# The electron affinity of MgZn2CdS4 (P3m1) as a function of thickness of a film with (11-20) faces

Using SIESTA with PBE, we search for the thickness of a film with (11-20) faces giving MgZn2CdS4 (P3m1) an electron affinity of 3.386 eV, within 0.020 eV. Any run has to use one of 4, 6, 7.9 and 9.9 Å.

At 4 Å, the first result is 3.148 eV. Because the first run already sat at one end of the range and came out too low, the search can only move to one side. With 6 Å, the result is 3.373 eV. This lies within the tolerance of the target, so the search ends after two runs.